For NiRuSi2 (P4/mmm), the pressure giving a density of 7.515 g/cm³ (within 0.010 g/cm³) is determined by PBE calculations in VASP 6.6.1. The available settings are limited to 0, 1.5, 3 and 6 GPa.

We start at 6 GPa and obtain 7.658 g/cm³. The current value is too high, and pressure raises the density. The search therefore moves to 3 GPa, which yields 7.561 g/cm³. Fitting a straight line to the last two runs puts the target near 1.6 GPa. At 1.5 GPa, the nearest available setting, the result is 7.510 g/cm³. This is within tolerance of the target, 7.515 g/cm³, and the search ends after three runs.